The aim was to find the biaxial strain in the (11-20) plane at which the band gap of CdSe (wurtzite) reached 0.475 eV, within 0.007 eV. Calculations with PBE+D3(BJ) in CP2K 2026.2 were used to answer this. The workflow allowed runs at -1.6, -0.8, 0, +0.8 and +1.6 % and at no other settings.

The search began at 0 %, which gave 0.603 eV. As the value exceeded the target and one run could not show the direction, a second run was made at +1.6 %. It returned 0.471 eV. The tolerance was met at this point, and the search ended. An interpolation between the runs placed the exact value of 0.475 eV at about +1.552 %.